The task is to find the biaxial strain in the (001) plane at which CsPbCl3 (cubic perovskite) has a mean nearest-neighbour distance of 3.093 Å, within 0.004 Å. Calculations with PBE in Quantum ESPRESSO 7.5 provide the answer. You can run the calculation only at -1.6, -0.8, 0, +0.8 and +1.6 %.

A first calculation at 0 % gives 3.100 Å.

So far the result is too high. We know that stretching a crystal usually moves its atoms apart. This tells us which side to search, and the next run uses −0.8 %, which gives 3.081 Å. No setting reaches the target of 3.093 Å. The neighbouring settings −0.8 % and 0 % give results on either side of it, but neither lies within the tolerance. The closer one is 0 %, with 3.100 Å. A straight line between the two results crosses the target at about −0.29 %.